The aim is to find the biaxial strain in the (10-10) plane at which Zn2Cd5Se6S (R3m) has a mean nearest-neighbour distance of 2.559 Å, within 0.002 Å. The mean nearest-neighbour distance is calculated with PBEsol in the unnamed plane-wave code. For this search, runs are limited to 0, +1.5, +3 and +4.5 %.

Run 1 is made at 0 %. Result: 2.526 Å.

+1.5 % is chosen next because the value so far is too low and stretching a crystal usually moves its atoms apart. It gives 2.536 Å.

The last two runs define a straight line that meets the target at about +4.9 %. At +4.5 %, the nearest setting available, the result is 2.559 Å.

This is within the tolerance of the target, and the search stops after three runs.